**NbSe2 (single layer): finding the right biaxial strain in its plane for a target maximum zone-centre phonon frequency without LO shift**

Goal for NbSe2 (single layer): find the biaxial strain in its plane at which its maximum zone-centre phonon frequency without LO shift reaches 299.51 cm⁻¹, within 2.00 cm⁻¹. We calculate this with PBEsol in SIESTA. The available settings are limited to -2.4, -1.2, 0, +1.2 and +2.4 %, and the answer must be sought among these.

We started at +1.2 % and got 281.61 cm⁻¹. Below target. A second run at 0 % should show the direction. It gives 289.78 cm⁻¹.

The linear estimate says about −1.4 %. We ran the nearest available setting, −1.2 %, and got 298.28 cm⁻¹. Close enough to 299.51 cm⁻¹, so we're done.